Here we search for the thickness of a film with (001) faces at which the mean nearest-neighbour distance of CsGaS2 (C2/c) equals 2.5548 Å to within 0.0020 Å, using MACE-MPA-0 in MACE 0.3.16. The settings we can compute are limited to 8.3, 11, 13.8 and 16.6 Å.

Our first run is at 16.6 Å and gives 2.6015 Å. A first run at the outermost setting gave a value that was too high. The only way to go from there is toward the other end, so we tried 13.8 Å next and got 2.5908 Å. We are getting closer but have not reached the target yet, so we continue to 11 Å, which gives 2.5681 Å. The last step helped but did not go far enough, so we move on to 8.3 Å. The result there is 2.5556 Å. That is inside the tolerance for a target of 2.5548 Å, so we stop after four runs.